Which of these 11 crystals of space group Imm2 has a formation energy of −1.1777 eV/atom, give or take 0.0400 eV/atom? One candidate at a time, PBE calculations in CP2K answer that. For each candidate, the mean nearest-neighbour distance is available from earlier calculations:

```
candidate   mean nearest-neighbour distance (Å)
CoNiPtSi6                                 2.349
GaIn2P3                                   2.460
Hf3MoN2                                   2.141
ZnCdHgTe3                                 2.795
YScGaN3                                   2.217
AlGaInP3                                  2.427
TiVP2                                     2.427
Al2In5As6N                                2.527
Cd6SiGeO2                                 2.469
ZrHfMoN3                                  2.049
GaB2Sb2As                                 2.237
```

Among crystals of space group Imm2, a larger mean nearest-neighbour distance mostly goes with a higher formation energy, at least in earlier results. That is a useful guide here. I began with GaB2Sb2As and got a formation energy of 0.1948 eV/atom. With the last result too high, Hf3MoN2 follows (mean nearest-neighbour distance 2.141 Å, which is smaller), and it gives −1.1139 eV/atom. That is too high, so a crystal with a smaller mean nearest-neighbour distance comes next: ZrHfMoN3, whose mean nearest-neighbour distance is 2.049 Å. It gives −1.1523 eV/atom. It falls within the tolerance, so the crystal has been found.